Crystals of space group P4/mmm screened for a wanted net spin moment per atom

The aim was to find, among 17 crystals of space group P4/mmm, a crystal with a net spin moment per atom of 2.1 μB within 0.1 μB. Calculations used r2SCAN in the unnamed plane-wave code, one candidate after another. The structures used here had been relaxed with PBEsol. The table below lists the density of states near the Fermi level of each candidate from earlier calculations.

\begin{tabular}{lr}
\hline
candidate & DOS within 0.2 eV of the Fermi level (states/eV per atom) \\
\hline
MnAl2Ni & 0.55 \\
Fe5Pd4Pt & 0.57 \\
ZnCoPb2O4 & 0.29 \\
Mn3BN3 & 0.44 \\
MnCoNi6 & 0.88 \\
Fe6AgPt & 0.96 \\
Sr2RuPbO6 & 0.25 \\
Ba2VCrO6 & 0.29 \\
Fe6CuPt & 0.85 \\
CoCuAg2 & 0.42 \\
Fe5Ni4Pt & 0.60 \\
Sr2FeRuO6 & 0.22 \\
CoHgPb2O4 & 0.43 \\
Al2CoCu & 0.27 \\
K2MnCoF6 & 0.11 \\
Fe2NiRu & 1.21 \\
FeNi & 0.55 \\
\hline
\end{tabular}

For crystals of space group P4/mmm, earlier results show that the net spin moment per atom is mostly larger where the density of states near the Fermi level is higher. The search made use of this.

1. The first calculation, for FeNi, gives 1.7 μB.
2. The value is too low. The next candidate, Fe6CuPt, has a higher density of states near the Fermi level of 0.85 states/eV per atom and gives 2.1 μB.

The result is within the tolerance, so the search ends with this crystal after two runs.